Question: for which pressure is the density of HfTiSnPbO6 (F-43m) equal to 8.53 g/cm³, within 0.02 g/cm³? I settle it with calculations at the PET-MAD-S 1.6 level in UPET 0.3.1. Runs are only possible at 0, 3, 6 and 9 GPa.

The first run, at 9 GPa, gives 8.66 g/cm³.

The result is too high. I know that pressure raises the density, so the next setting is 6 GPa. It gives 8.53 g/cm³.

This is within the tolerance, so the search ends here after two runs.